The task is to tune the share of Te replaced by S for Mg3CdTe3Se (Pmm2) until its formation energy is -1.014 eV/atom, give or take 0.020 eV/atom. Each run is a PET-MAD-S 1.6 calculation in UPET. The setting is limited to a fixed set. It can take 0, 33.3, 66.7 and 100 %, and nothing in between.

Starting at 33.3 % gives -1.144 eV/atom.

The value is too low. We do not yet know the direction, so we try 66.7 %. This gives -1.258 eV/atom.

The change was in the wrong direction. We switch sides and run at 0 %. It gives -1.024 eV/atom.

The result lies within the tolerance, so the search is over.

The table lists all runs described above, in the order they were made.

| share replaced (%) | formation energy (eV/atom) |
|---|---|
| 33.3 | -1.144 |
| 66.7 | -1.258 |
| 0 | -1.024 |